Which of the crystals that contain titanium meets a set band gap

Which of 8 crystals that contain titanium has a band gap of 0.4 eV, within 0.1 eV? To answer this, r2SCAN calculations in VASP were run for one candidate at a time. The crystal structures had been relaxed with r2SCAN+D3(BJ) before these calculations. The mean atomic mass of each candidate was already known and is listed below.

| candidate | structure | mean atomic mass (u) |
|---|---|---|
| HfTiS4 | C2/c | 59.1 |
| TiSnSe3S | Pm | 72.6 |
| ZrTiSe2S2 | P3m1 | 60.2 |
| TiCl4 | C2/c | 37.9 |
| TiW2MoSe8 | Pmm2 | 95.3 |
| TiTaSnS6 | R3 | 60.0 |
| TiSn2SeS5 | P3m1 | 58.3 |
| Ti2Te3Se | P2_1/m | 92.9 |

For crystals that contain titanium, earlier results indicated that the band gap was mostly smaller when the mean atomic mass was higher. Candidates were picked on that basis. Candidate 1, TiCl4, gave a band gap of 2.6 eV. Since the value exceeded the target, Ti2Te3Se was chosen for its higher mean atomic mass of 92.9 u. Its result was 0.0 eV. Too low. A lower mean atomic mass was sought, and TiSnSe3S, at 72.6 u, gave 0.0 eV. Below target, so the search moved to a lower mean atomic mass: ZrTiSe2S2 (60.2 u) gave 0.3 eV. This crystal met the target, so the search stopped here.